This section searches for the pressure that gives SrTiO3 (cubic perovskite) a lattice parameter a of 3.84 Å, within 0.01 Å, using r2SCAN in VASP. Only the settings 0, 4, 8, 12 and 16 GPa can be used for runs.

A first run at 4 GPa yields 3.89 Å.

The next run uses 12 GPa. It was chosen because the value so far is too high and because pressure usually shortens the lattice parameters. The result is 3.84 Å.

That is close enough to 3.84 Å to fall within the tolerance, and the search stops after two runs.